## Finding a crystal with a wanted volume per atom among crystals of space group Cm

We search 8 crystals of space group Cm for a volume per atom of 17.2 Å³, within 0.3 Å³. Candidates are calculated one by one with PBE in SIESTA.

As a guide, here is the known mean atomic mass of every candidate.

| candidate | mean atomic mass (u) |
|---|---|
| Al4In3As6P | 67 |
| SiSn2C | 69 |
| SiPb2C | 114 |
| Si4Ge5C3 | 43 |
| ZnHgS2 | 83 |
| K2BrClO6 | 29 |
| LaLu5Al2O12 | 63 |
| SiGe2C | 46 |

A guide for crystals of space group Cm: when the mean atomic mass is higher, the volume per atom is mostly larger. Earlier results show this.

Starting with SiPb2C, we obtain 22.9 Å³.

The value is too high. Next comes ZnHgS2, whose mean atomic mass is lower, at 83 u. It gives 23.6 Å³.

The result for ZnHgS2 moved away from the target, against the rule of thumb. So mean atomic mass is not all that counts. The search goes on. We need to come down, so we choose Si4Ge5C3, whose mean atomic mass is lower, at 43 u. This gives 16.6 Å³.

Assuming a straight line through the last two results, the target lies at a mean atomic mass of about 46 u. We pick SiGe2C, whose mean atomic mass of 46 u is closest, and get 17.1 Å³.

That matches the target of 17.2 Å³. The search ends here.